Finding a crystal with a given formation energy among crystals of space group P3m1 that contain carbon

Among 11 crystals of space group P3m1 that contain carbon, we looked for one with a formation energy of 0.207 eV/atom, allowing 0.040 eV/atom, and evaluated the candidates one by one with LDA in the unnamed code. From earlier calculations, the candidates have the following values of volume per atom.

```
candidate  volume per atom (Å³)
Si4Ge3C                   17.87
Ta2GeC                    16.24
Ti3Nb3C4                  12.24
GeSn2C                    21.14
MoC                       11.44
Si4GeC3                   12.69
Si2GeC                    14.68
Hf3Nb3C4                  13.62
Zr3Nb3C4                  13.87
TiTaNbC3                  10.45
TiSiC2                    11.31
```

Among crystals of space group P3m1 that contain carbon, a larger volume per atom has mostly gone with a higher formation energy in earlier results, and this guides which candidate to try.

1. A first calculation for Zr3Nb3C4 yields a formation energy of -0.567 eV/atom.
2. As this falls short of the target, we moved to Si4Ge3C, a crystal with a larger volume per atom (17.87 Å³), which gives 0.280 eV/atom.
3. The value is above the target, and the next candidate therefore has a smaller volume per atom. For Ta2GeC, with 16.24 Å³, the result is 0.220 eV/atom.

With this the target of 0.207 eV/atom is met within the tolerance, and this crystal is the answer.